# Setting the share of Ni replaced by Al to obtain a given lattice parameter a for Ni (fcc)

To find where the lattice parameter a of Ni (fcc) equals 3.90 Å within 0.05 Å, we vary the share of Ni replaced by Al and calculate each setting with MACE-MPA-0 in MACE. We compute this quantity only at 0, 25, 75 and 100 %.

A first calculation at 25 % gives 3.56 Å. This is too low, and a single run does not show which way to go, so we add a second run at 75 %, which gives 3.81 Å. A linear estimate from the last two runs puts the target near 93 %, so we run at 100 %, the closest available setting, and obtain 4.04 Å. Neither 75 % nor 100 % yields a result within the tolerance, although the target of 3.90 Å lies between them. We report 75 % as the closest, with 3.81 Å, and a straight line through both results meets the target at about 85 %.